## The biaxial strain in the (001) plane that gives Fe2CoNi (P4/mmm) a chosen in-plane stress

At which biaxial strain in the (001) plane does the in-plane stress of Fe2CoNi (P4/mmm) reach 0.51 GPa? A deviation of 0.10 GPa is allowed. The runs use MEAM in LAMMPS. The settings at which a calculation may be performed are restricted to -1, -0.5, +0.5 and +1 %.

Start at -0.5 %. The result is -0.50 GPa. So far the result was too low. It is known that more stretching needs more tensile stress. That pointed to +1 % as the next setting. The run gave 1.15 GPa. Draw a straight line through the last two results. It meets the target near +0.42 %. The closest setting is +0.5 %, which gives 0.55 GPa. The run at +0.5 % gives 0.55 GPa. This meets the target of 0.51 GPa. The search took three runs.